At which share of Zn replaced by Mg does the band gap of ZnTe (zinc blende) come to 2.258 eV, within 0.090 eV? We answered this with GLLB-SC calculations in GPAW. The structures used here had been relaxed with PBE. Only 0, 25, 50, 75 and 100 % are available as settings for the runs.

At 100 %, the result is 4.379 eV.
An extreme setting was tried first. It gave a value that was too high, which left settings on one side only. The second run, with 50 %, gave 2.528 eV.
The target was not yet reached, so we went on to 25 %. It gives 2.072 eV.
25 % and 50 % are adjacent settings, and the target of 2.258 eV falls between their results. Neither result lies within the tolerance. The search therefore ends without a match. The nearest result is 2.072 eV, from 25 %. By linear interpolation, the target would be reached near 35 %.

Each run from the steps above is given in the table below, in the order performed.

| share replaced (%) | band gap (eV) |
|---|---|
| 100 | 4.379 |
| 50 | 2.528 |
| 25 | 2.072 |